At what pressure does the volume per atom of GdZn (CsCl type) reach 21.799 Å³ within 0.030 Å³? Runs with PBEsol in VASP 6.6.1 settle this. Calculations are available only at 0, 0.5, 1 and 1.5 GPa, so the answer must be chosen from these settings.

In the first run, at 0.5 GPa, the value obtained is 21.934 Å³. It is known that pressure lowers the volume per atom. The present value is too high, so the search moves to 1 GPa and obtains 21.795 Å³. This agrees with the target of 21.799 Å³ within the tolerance, so the search ends after two runs.